Matching a wanted mean nearest-neighbour distance within crystals of space group Amm2

The task is to find, among 10 crystals of space group Amm2, a crystal with a mean nearest-neighbour distance of 2.24 Å to within 0.02 Å. Each candidate is calculated in turn with r2SCAN in VASP.

Each candidate's mean atomic mass, already known, appears in the table below.

| candidate | mean atomic mass (u) |
|---|---|
| Al3InP4 | 39.96 |
| AlCd2AgSe4 | 84.44 |
| Ba3SrZr2O8 | 57.86 |
| Sc2Al3InN6 | 30.81 |
| MgGeSnO5 | 36.95 |
| Ga3InSb2As2 | 89.67 |
| NbSi3Ge2C2 | 43.31 |
| Si3Ge4Sn | 61.69 |
| NbAlSn2O6 | 45.33 |
| FeCo3Ni4B4 | 42.55 |

Earlier results for crystals of space group Amm2 show that those with a higher mean atomic mass mostly have a larger mean nearest-neighbour distance, and this guided the choice of candidates.

The search starts with NbSi3Ge2C2, for which the mean nearest-neighbour distance is 2.04 Å. Since the result lies below the target, we turn to a crystal with a higher mean atomic mass, namely Si3Ge4Sn (61.69 u), which yields 2.43 Å. The straight line through the last two points reaches the target at a mean atomic mass near 52.74 u, and Ba3SrZr2O8, whose mean atomic mass of 57.86 u is closest among those left, yields 2.24 Å. That places it within the tolerance, and the search concludes after three runs.